## MnCoNi3Pd3 (P-4m2): finding the biaxial strain in the (001) plane that gives a chosen mean nearest-neighbour distance

I looked for the biaxial strain in the (001) plane at which the mean nearest-neighbour distance of MnCoNi3Pd3 (P-4m2) hits 2.6194 Å (tolerance 0.0008 Å), using PET-OMat-S in UPET 0.3.1. Runs are only available at -0.5, 0, +0.5 and +1 %.

I started at 0 % and got 2.6150 Å. Since stretching a crystal usually moves its atoms apart and the value so far is too low, +1 % is the next setting to try. It gives 2.6222 Å.

A straight line through the last two runs reaches the target at about +0.61 %. The nearest available setting is +0.5 %, which gives 2.6197 Å. Close enough to 2.6194 Å, so that ends the search after three runs.